The question is at which pressure the lattice parameter a of Sb2Te2S (Cm) reaches 14.41 Å, within 0.03 Å. Calculations with r2SCAN+D3(BJ) in VASP 6.6.1 answer it. Only the settings 0, 1.5, 3, 4.5 and 6 GPa are available for runs.

The first run is made at 0 GPa. It gives 14.83 Å.

The last result was too high. It follows from physics that pressure usually shortens the lattice parameters. The search accordingly proceeds to 3 GPa. The run gives 14.51 Å.

A straight line through the last two runs reaches the target at about 3.9 GPa. The nearest available setting is 4.5 GPa. It gives 14.41 Å.

At 4.5 GPa the value is 14.41 Å. This is close enough to 14.41 Å. In total, three runs were made.